### A screen of crystals of space group Cmmm for a chosen mean nearest-neighbour distance

To find which of 12 crystals of space group Cmmm reaches a mean nearest-neighbour distance of 2.58 Å within 0.03 Å, the candidates are calculated in turn with PBEsol in VASP 6.6.1. Each candidate's mean atomic mass is already known. The table below lists these values.

```
candidate  mean atomic mass (u)
ZrHf3Se8                 104.87
NbAg                     100.39
PtPb3S4                  118.11
VCo3Si8                   37.70
SnBrCl                    78.02
ZrPb2O                   130.41
Co2NiMo3                  77.40
CoRu                      80.00
HfWSi4                    79.11
Ge3SnTe4                 105.88
AgBi3                    183.70
Ti3CrC2N2                 30.95
```

Among crystals of space group Cmmm, a higher mean atomic mass has mostly gone with a larger mean nearest-neighbour distance in earlier results. This trend guides the choice of candidates.

The search begins with VCo3Si8, which gives 2.31 Å. The result is below the target. The search therefore moves to a crystal with a higher mean atomic mass, Co2NiMo3 (77.40 u), which gives 2.60 Å. The search is complete after two runs, because this crystal matches the target within the tolerance.